Searching crystals of space group I4mm that contain selenium for a given formation energy

Using PET-MAD-S 1.6 in UPET, we go through 11 crystals of space group I4mm that contain selenium one at a time, looking for a formation energy of −0.43 eV/atom within 0.01 eV/atom.

We start from known values. Earlier calculations give the following volumes per atom:

```
candidate     volume per atom (Å³)
GeSn4Te4Se                  30.714
SnPb4SeS4                   27.074
Sn2Pb3Te3Se2                32.124
Sn4PbTe4Se                  32.227
CdSn4Te4Se                  30.746
Pb5TeSe2S2                  29.775
Na4Ag4Te2SeS                23.249
Cd5TeSe2S2                  23.162
ZnPb4Se4S                   27.696
MgSn4Te4Se                  30.502
Mg5TeSe2S2                  20.834
```

Among crystals of space group I4mm that contain selenium, a larger volume per atom mostly goes with a higher formation energy, according to earlier results. That helps us pick the next candidate.

The first candidate is Mg5TeSe2S2, and its formation energy comes out as −1.42 eV/atom.

Below the target, so we choose Sn4PbTe4Se, whose volume per atom of 32.227 Å³ is larger, and obtain −0.34 eV/atom.

A linear estimate from the last two results points to a volume per atom of roughly 31.278 Å³. The closest remaining candidate is CdSn4Te4Se, at 30.746 Å³, which gives −0.33 eV/atom.

For CdSn4Te4Se, the value went the wrong way despite the rule of thumb. Clearly the volume per atom does not decide everything, and the search continues. Since the result is above the target, we pick Pb5TeSe2S2, with a smaller volume per atom of 29.775 Å³. Result: −0.63 eV/atom.

A straight line through the last two results puts the target at a volume per atom of about 30.422 Å³. Of those left, MgSn4Te4Se comes nearest (30.502 Å³), and it gives −0.43 eV/atom.

This crystal meets the target, and we stop after five runs.